Search among crystals of three elements for a specified value of the volume per atom

The task is to identify which of 13 crystals of three elements has a volume per atom of 31.28 Å³ within 1.00 Å³. Candidates are calculated one after another with PBE, using VASP.

For all candidates, the mean atomic mass is available beforehand. The values are listed below.

| candidate | mean atomic mass (u) |
|---|---|
| ZnCd3Te2 (R-3m) | 110 |
| Si3Bi2Te2 (P6mm) | 108 |
| Ga3InSe2 (P6mm) | 80 |
| InSbO (P-6m2) | 84 |
| ScBiTe3 (P4mm) | 127 |
| Be2CN (P-6m2) | 11 |
| Na4WGe3 (Pm-3m) | 62 |
| Sc2SnSe5 (P4mm) | 75 |
| LuSiN2 (P-3m1) | 58 |
| Na2ZrO2 (P-3m1) | 34 |
| Ga2SnSe3 (P-6m2) | 83 |
| MgBe2Te3 (Cm) | 71 |
| Ta2AlF3 (P-62m) | 74 |

For crystals of three elements, a higher mean atomic mass has been found in earlier results to go mostly with a larger volume per atom, and the selection was guided accordingly.

The calculation for InSbO, chosen as the first candidate, gives 23.16 Å³. Since the value is too low, the search moves to a higher mean atomic mass. For Si3Bi2Te2, with 108 u, 30.62 Å³ is obtained. As this value lies within the tolerance of the target, the search among the crystals was concluded with this candidate.